Calculations with r2SCAN in VASP are used to find, among 13 films that contain germanium, one whose surface energy equals 1.519 J/m² within 0.040 J/m². One candidate is calculated at a time.

Earlier calculations give the following values of mean nearest-neighbour distance for the candidates.

| candidate | crystal structure | film | mean nearest-neighbour distance (Å) |
|---|---|---|---|
| Ge2SnTe2Se(11-20) | P3m1 | 4.2 Å | 2.70 |
| ZrGeO4(010) | P2_1/c | 9.3 Å | 1.87 |
| SrGe2(11-20) | CdI2 type | 8.2 Å | 2.77 |
| GeO2(100) | Pbcn | 4.3 Å | 1.76 |
| CdCu2GeSe4(100) | I-42m | 11.5 Å | 2.38 |
| Si3GeC2(100) | I-4m2 | 4.9 Å | 1.95 |
| WMoSi3Ge(010) | Amm2 | 9.1 Å | 2.53 |
| CaSiGe(11-20) | R3m | 7.8 Å | 2.58 |
| Al2Ge2O7(001) | C2/c | 4.6 Å | 1.69 |
| PdGe(010) | Pnma | 7.0 Å | 2.46 |
| NiPdSiGe(100) | Pmn2_1 | 6.7 Å | 2.32 |
| PdPtSiGe(100) | Pmn2_1 | 5.4 Å | 2.41 |
| Li2CdGe(110) | Heusler | 6.7 Å | 2.69 |

For films that contain germanium, earlier results indicate that mean nearest-neighbour distance and surface energy mostly move in opposite directions. Candidates with a larger mean nearest-neighbour distance are therefore expected to have a lower surface energy.

1. For PdPtSiGe(100), the first crystal calculated, the surface energy is 1.373 J/m².
2. Too low, so the search moves to a smaller mean nearest-neighbour distance. NiPdSiGe(100), with 2.32 Å, gives 1.430 J/m².
3. Since the result is below target, Si3GeC2(100) is chosen for its smaller mean nearest-neighbour distance of 1.95 Å. It gives 1.589 J/m².

After three runs, the search is complete and has not found the wanted crystal. The interval from 1.95 Å to 2.32 Å is where its mean nearest-neighbour distance is expected to lie, judging by the results so far and the search rule, yet no remaining candidate falls inside it. The value closest to the aim of 1.519 J/m² was 1.589 J/m², obtained for Si3GeC2(100).